Problem: find a crystal among 9 crystals of space group P3m1 with a maximum zone-centre phonon frequency without LO shift of 187.3 cm⁻¹, within 10.0 cm⁻¹. Method: calculate the maximum zone-centre phonon frequency without LO shift with PBEsol in the unnamed code, candidate by candidate. The mean nearest-neighbour distance of the candidates, from earlier calculations, is as follows.

| candidate | mean nearest-neighbour distance (Å) |
|---|---|
| CuAuPd2Sn | 2.60 |
| Cd2HgSe3 | 2.64 |
| AlIn2SbP2 | 2.50 |
| Si3Sn2Pb3 | 2.73 |
| MgVN2 | 1.99 |
| AlGa2P3 | 2.36 |
| Ga3InAs2P2 | 2.42 |
| Mg2TeS | 2.55 |
| MgZnCuO3 | 1.95 |

Earlier results for crystals of space group P3m1 show that those with a larger mean nearest-neighbour distance mostly have a lower maximum zone-centre phonon frequency without LO shift. This guides the choice.

The search starts with AlGa2P3, which gives 462.1 cm⁻¹.

The result is above the target. We therefore turn to a crystal with a larger mean nearest-neighbour distance, namely Cd2HgSe3 (2.64 Å), and obtain 186.9 cm⁻¹.

Its value matches the target of 187.3 cm⁻¹ within the tolerance, and the search stops after two runs.